**Finding the thickness of a film with (11-20) faces that gives NiTeSe (P3m1) a target mean nearest-neighbour distance**

Target: a mean nearest-neighbour distance of 2.374 Å ± 0.002 Å for NiTeSe (P3m1). The setting varied is thickness of a film with (11-20) faces, and each run is a PET-OMat-S calculation in UPET 0.3.1. The available settings are limited to 3.7, 5.6, 7.5 and 9.3 Å.

Run 1 is at 7.5 Å and gives 2.389 Å.

Too high so far. To establish the direction, a second point is taken at 5.6 Å, which yields 2.373 Å.

The result falls within the tolerance, which completes the search.